We want a shortest interatomic distance of 2.576 Å for ZrV2 (cubic Laves), within 0.002 Å. The setting to change is the pressure. All runs are PBEsol calculations in the unnamed code. The available settings are -2, -1, 0, 0.3, 0.7, 1.5, 3, 5, 7.5 and 10 GPa. Runs at any other setting are not possible.

We begin with 0 GPa and obtain 2.566 Å. The last run gives a value that is too low. The next setting follows from the fact that pressure usually brings the atoms closer together. It is -1 GPa, and it gives 2.571 Å. A straight line through the last two runs reaches the target at about -2.00 GPa. The nearest available setting is -2 GPa. It gives 2.577 Å. This is close enough to 2.576 Å. The search ends after three runs.

The table below lists all runs in the order they were made.

| pressure (GPa) | shortest distance (Å) |
|---|---|
| 0 | 2.566 |
| -1 | 2.571 |
| -2 | 2.577 |